### Share of In replaced by Al as a control on the volume per atom of In5Sb2As3 (Cm)

The task was to find the share of In replaced by Al that brought the volume per atom of In5Sb2As3 (Cm) to 25.3 Å³, within 0.3 Å³. Calculations were done with PBEsol in VASP. Only the settings 0, 20, 60, 80 and 100 % were accessible to the calculations.

We started at 20 %, which gave 29.5 Å³. The result exceeded the target. To find the direction, a second run followed at 80 %, which gave 26.4 Å³. The last step went the right way but not far enough, so the next run was at 100 %. It gave 25.3 Å³. The value was within the tolerance, which ended the search.